**Finding the right share of Na replaced by Li for a chosen density in NaBr (rock salt)**

At which share of Na replaced by Li does the density of NaBr (rock salt) reach 3.480 g/cm³, give or take 0.020 g/cm³? Calculations with PBEsol in Quantum ESPRESSO 7.5 can answer that. Results can be obtained for 0, 25, 50, 75 and 100 % and nothing in between.

The search opens at 0 %, with a result of 3.270 g/cm³. The opening run sat at one end of the range of settings, and its value was too low. With only one direction left to explore, we move to 25 %, which produces 3.317 g/cm³.

The value is heading toward the target but falls short, so we push on to 50 %, which gives 3.388 g/cm³. On a straight line through the last two points, the target sits at about 82 %. The closest setting available is 75 %, with a result of 3.489 g/cm³. This is close enough to the target of 3.480 g/cm³, and the search stops.